## Crystals of space group P-6m2: screening by maximum zone-centre phonon frequency without LO shift

Calculations with r2SCAN+D3(BJ) in the unnamed code are made, one candidate after another, to find which of 11 crystals of space group P-6m2 reaches a maximum zone-centre phonon frequency without LO shift of 341.47 cm⁻¹ within 30.00 cm⁻¹.

The table below gives, for each candidate, the mean nearest-neighbour distance obtained in earlier calculations.

| candidate | mean nearest-neighbour distance (Å) |
|---|---|
| AlBSbN | 1.991 |
| WTeSe | 2.627 |
| GaBAsN | 1.888 |
| LaScO3 | 2.216 |
| AlBAsN | 1.868 |
| WMoSe2S2 | 2.466 |
| WMo3Se8 | 2.526 |
| GeSiC2 | 1.816 |
| LaLuO3 | 2.293 |
| InTe | 2.813 |
| InS | 2.521 |

For crystals of space group P-6m2, previous results indicate that the maximum zone-centre phonon frequency without LO shift is mostly lower where the mean nearest-neighbour distance is larger. The choice of the next candidate is based on this trend.

The first calculation concerns AlBSbN, and the result is 948.39 cm⁻¹.

This is too high, so a crystal with a larger mean nearest-neighbour distance is taken next: WTeSe, whose mean nearest-neighbour distance is 2.627 Å. It gives 297.57 cm⁻¹.

On a linear estimate from the two most recent results, the target corresponds to a mean nearest-neighbour distance near 2.584 Å. The closest remaining candidate is WMo3Se8, at 2.526 Å. Its result is 356.53 cm⁻¹.

This crystal therefore meets the requirement, and the search ends.